## The biaxial strain in the (001) plane at which ScInSi2O7 (C2) reaches a target minimum direct gap

For ScInSi2O7 (C2), we search for the biaxial strain in the (001) plane that brings the minimum direct gap to 3.614 eV. A result within 0.010 eV counts as a match. The method is PBEsol, and the program is VASP 6.6.1. The runs are limited to -2, -1, 0, +1 and +2 %.

We begin with a run at 0 %. It gives 3.587 eV.

This is below the target. We cannot yet tell which way to move. A second run at −1 % gives 3.662 eV. The settings −1 % and 0 % are neighbours. The target of 3.614 eV lies between their results. Neither result is within the tolerance. The closest one is 0 %, with 3.587 eV. A straight line between the two results reaches the target at about −0.4 %.